### The density across crystals of space group Pnnm and the search for a desired value

Which of 10 crystals of space group Pnnm attains a density of 2.482 g/cm³, within a tolerance of 0.200 g/cm³? Candidates are calculated in turn, at the r2SCAN level in VASP. The table below gives the mean atomic mass of each candidate, which is known in advance.

| candidate | mean atomic mass (u) |
|---|---|
| MnO2 | 28.98 |
| MgB2C2 | 13.99 |
| LaAuSe2 | 123.46 |
| W2C | 126.56 |
| PtSi2 | 83.75 |
| CaI2 | 97.96 |
| NiAs2 | 69.51 |
| CaF2 | 26.02 |
| FeTe2 | 103.68 |
| Al2SiO5 | 20.26 |

Among crystals of space group Pnnm, a higher mean atomic mass has generally gone together with a higher density in earlier results. The search makes use of this. For W2C, the first crystal calculated, the density is 16.835 g/cm³. The next candidate, MgB2C2, has a lower mean atomic mass, namely 13.99 u, since the last result was too high. Its value is 2.533 g/cm³. The result agrees with the target of 2.482 g/cm³ to within the tolerance, so this crystal is the one required.